The task: find the biaxial strain in the (001) plane that gives InAg2 (Cm) a mean nearest-neighbour distance of 2.9153 Å, within 0.0020 Å. We calculate with r2SCAN in VASP. Our data set gives results at -2.4, -1.2, 0, +1.2 and +2.4 % only.

The search starts at -1.2 %, with a result of 2.8985 Å. Physics points the way here: stretching a crystal usually moves its atoms apart. With the value too low, we pick 0 %. The result is 2.9160 Å. This is close enough. We end the search here. Between the runs, exactly 2.9153 Å lies at about -0.05 %.